This search uses r2SCAN in VASP 6.6.1 to find out at which biaxial strain in the (001) plane the volume per atom of Zr2CN (C2/m) comes to 12.6 Å³, within 0.1 Å³. For this, the options are 0, +1.2, +2.4 and +3.6 %, with nothing outside that list.

We start at +3.6 %, which gives 13.3 Å³. So far the result is too high, and stretching a crystal usually gives it more volume. That points to +2.4 %, and the run there gives 13.0 Å³. Drawing a straight line through the last two results puts the target near +0.8 %. We run the nearest available setting, +1.2 %, and get 12.8 Å³. Using a straight line through the two latest runs, the estimate is about 0.0 %. The nearest setting available is 0 %. Result: 12.6 Å³. That falls within tolerance, which finishes the search in four runs.